The aim is to find the pressure that gives ZnSe (zinc blende) a band gap of 1.296 eV, within 0.009 eV. This is worked out with a series of calculations using LDA in GPAW. For the geometry, an earlier relaxation with PBEsol was used. Only 0, 1, 2 and 3 GPa are available as settings for the runs.

A first calculation at 0 GPa yields 1.177 eV. The opening run sat at one end of the range of settings, and its value was too low. With only one direction left to explore, we move to 2 GPa, which produces 1.299 eV.

With this result inside the tolerance, the search is complete after two runs. An interpolation between the runs suggests that exactly 1.296 eV would come at about 1.95 GPa.